Search over the share of Sn replaced by Ge for a desired band gap of MgSn3O4 (Amm2)

We want to find the share of Sn replaced by Ge at which MgSn3O4 (Amm2) has a band gap of 0.997 eV, allowing a tolerance of 0.009 eV. The calculations use rVV10 in the unnamed plane-wave code. Only the settings 0, 33.3, 66.7 and 100 % were available for the runs.

The first run, at 66.7 %, gives 1.259 eV. This is too high, and a single run does not show which way to go. A second run at 33.3 % gives 1.017 eV. Since the result is closer but still short of the target, we continue to 0 %, which yields 0.994 eV. The result is close enough to the target of 0.997 eV, and the search stops after three runs.